The aim is to establish, by PET-OMat-S calculations in UPET, the biaxial strain in the (10-10) plane at which the volume per atom of Li2WGeO6 (R-3) equals 10.424 Å³ to within 0.030 Å³. For this study, calculations are possible at 0, +1.2, +2.4 and +3.6 % and at no other setting.

We began at +1.2 %, which gives 10.059 Å³. It is known that stretching a crystal usually gives it more volume. As the present value is too low, the next run uses +2.4 %, which returns 10.229 Å³. The last two runs, joined by a straight line, point to about +3.8 %. The run at +3.6 %, the nearest available, gives 10.411 Å³. That lies within tolerance, and no further runs are needed.

For reference, all runs are tabulated below in chronological order.

```
strain (%)  volume per atom (Å³)
1.2                       10.059
2.4                       10.229
3.6                       10.411
```